Reaching a set volume per atom in CuAgGeS3 (Cm) by adjusting the biaxial strain in the (001) plane

This section searches for the biaxial strain in the (001) plane at which CuAgGeS3 (Cm) has a volume per atom of 20.477 Å³, within 0.020 Å³. The runs use SevenNet-l3i5 in SevenNet. The data set covers -2.25, -1.5, -0.75 and 0 % and no intermediate settings.

At 0 %, the starting run gives 20.755 Å³.

It is known that stretching a crystal usually gives it more volume. With the current value too high, the next setting is −0.75 %, and it gives 20.621 Å³.

The last two runs, joined by a straight line, point to about −1.56 %. The nearest setting available is −1.5 %, and it gives 20.484 Å³.

That result is close enough to 20.477 Å³, and the search stops after three runs.